This section looks for a crystal among 11 crystals that contain sodium whose formation energy is -2.711 eV/atom, give or take 0.100 eV/atom. Candidates are calculated one by one with PW91 in SIESTA. From earlier calculations, we have the following values of volume per atom for the candidates.

| candidate | volume per atom (Å³) |
|---|---|
| Na3CuI4 (P-43m) | 39.405 |
| NaSn2 (I4/mmm) | 28.637 |
| Na4AgCl5 (Immm) | 22.711 |
| Na2Mg2SiSe (Pmm2) | 28.110 |
| Na2TaNbO6 (R3) | 12.271 |
| Na4Au2CS (Amm2) | 20.329 |
| Na2Mg2GeSe (Pmm2) | 28.352 |
| Na2Mg2SeC (Pmm2) | 22.717 |
| Na5LiF6 (P-3m1) | 12.262 |
| Na4Au2SeC (Amm2) | 21.218 |
| NaScNb2O6 (P4/mmm) | 12.650 |

The choice is guided by earlier results for crystals that contain sodium: those whose volume per atom is larger mostly have a formation energy that is higher.

Our first calculation, for NaSn2, yields -0.124 eV/atom. That is too high, so we turn to a crystal with a smaller volume per atom: Na2TaNbO6, whose volume per atom is 12.271 Å³. It gives -2.698 eV/atom. This is the crystal we were looking for, so the search stops here.